Among 12 films that contain sodium, the search looks for a surface energy of 0.25 J/m², within 0.03 J/m². Each candidate is calculated in turn with PET-OMat-S in UPET 0.3.1.

Candidates and their mean nearest-neighbour distance, known from earlier calculations:

| candidate | crystal structure | film | mean nearest-neighbour distance (Å) |
|---|---|---|---|
| NaY2ScS4(010) | C2/m | 5.8 Å | 2.6465 |
| RbNaICl(110) | P4mm | 6.5 Å | 2.9196 |
| Na2FeCoF6(110) | C2/m | 8.9 Å | 2.0546 |
| NaHg(001) | Cmcm | 8.0 Å | 3.1525 |
| NaGeN(11-20) | P6_3mc | 7.8 Å | 2.0706 |
| Na6SiTe(11-20) | P-6m2 | 8.0 Å | 3.0306 |
| Na2Au2GePb(010) | Cm | 6.9 Å | 2.7722 |
| NaFeF3(110) | Cmcm | 6.0 Å | 2.0532 |
| NaAlGe(100) | P4/nmm | 6.3 Å | 2.7469 |
| NaLaO2(11-20) | R-3m | 7.2 Å | 2.2769 |
| NaBr(001) | rock salt | 6.0 Å | 2.9449 |
| NaPd3(100) | I4/mmm | 5.9 Å | 2.7436 |

Guide for films that contain sodium, from earlier results: a larger mean nearest-neighbour distance mostly comes with a lower surface energy.

1. For NaLaO2(11-20), the first candidate, the result is 0.88 J/m².
2. Above the target. A larger mean nearest-neighbour distance is tried with NaHg(001) (3.1525 Å), which gives 0.25 J/m².

This is the crystal the search was for, and no further candidate is checked.